# Identification of a crystal with a target minimum direct gap among crystals that contain molybdenum

Among 11 crystals that contain molybdenum, the one with a minimum direct gap of 2.083 eV, within 0.030 eV, was sought. The minimum direct gap was calculated for one candidate at a time at the HSE06 level with the unnamed code. The crystal structures had been relaxed beforehand with PBE+D3(BJ).

The following table gives the known mean atomic mass for each candidate.

```
candidate  structure  mean atomic mass (u)
WMoS4           C2/m                  68.0
WMoSe4          C2/m                  99.3
CrMoS6            Pm                  42.5
Mo2Te3Se        P3m1                 108.9
WMoSe2S2          Pm                  83.6
WMoSe4         P-6m2                  99.3
MoSe2       P6_3/mmc                  84.6
CrMoO6            Pm                  30.5
WMoTe4         P-6m2                 131.7
WMoSe2S2        P3m1                  83.6
MoSeS          P-3m1                  69.0
```

For crystals that contain molybdenum, earlier results indicate that the minimum direct gap is mostly smaller when the mean atomic mass is higher. This relation was applied in selecting the candidates.

The calculation for WMoSe4 (C2/m), chosen as the first candidate, yielded 1.693 eV. A crystal with a lower mean atomic mass was required, since the result was too low. For WMoSe2S2 (Pm), with 83.6 u, the calculation yielded 1.711 eV. The result lay below the target. Accordingly, a candidate with a lower mean atomic mass was selected, namely WMoS4 (68.0 u), which gave 2.119 eV. Fitting a straight line to the last two results pointed to a mean atomic mass of about 69.4 u. Next was MoSeS, with 69.0 u, the nearest available. Result: 2.089 eV. Agreement within the tolerance was thereby obtained, and the search among the crystals was ended after four runs.